Finding a target volume per atom among crystals that contain iodine

Calculations in VASP with r2SCAN+rVV10 give the volume per atom of one candidate at a time. The search covers 15 crystals that contain iodine. The target is 22.895 Å³, within 0.800 Å³. We already have the mean atomic mass for all candidates:

```
candidate          mean atomic mass (u)
Ag2PbAsI (P3m1)                  124.95
Cr2SI2O (Pmm2)                    67.64
KI (rock salt)                    83.00
ScAgI4 (P2/m)                    110.07
SbSI (Pnma)                       93.57
Ag2PbBiI (P3m1)                  151.76
PbI2 (R-3m)                      153.67
CuI (zinc blende)                 95.22
BiSeI (Pnma)                     138.28
TlI (CsCl type)                  165.64
VMoP2I2 (P-6m2)                   77.11
TlI (Cmcm)                       165.64
HfPI (P3m1)                      112.12
Ga2IN (P-6m2)                     70.09
ZrTiI2N2 (Pmm2)                   70.15
```

Among crystals that contain iodine, a higher mean atomic mass mostly goes with a larger volume per atom. Earlier results show this. We use it to pick the next candidate.

The first candidate is TlI (CsCl type). Its volume per atom comes out at 36.931 Å³. That is too high. So a crystal with a lower mean atomic mass comes next: CuI, whose mean atomic mass is 95.22 u. It gives 26.830 Å³. By a straight line through the last two points, the target needs a mean atomic mass near 67.79 u. Cr2SI2O is closest, at 67.64 u, and gives 23.198 Å³. It meets the tolerance. This crystal is the answer, found after three runs.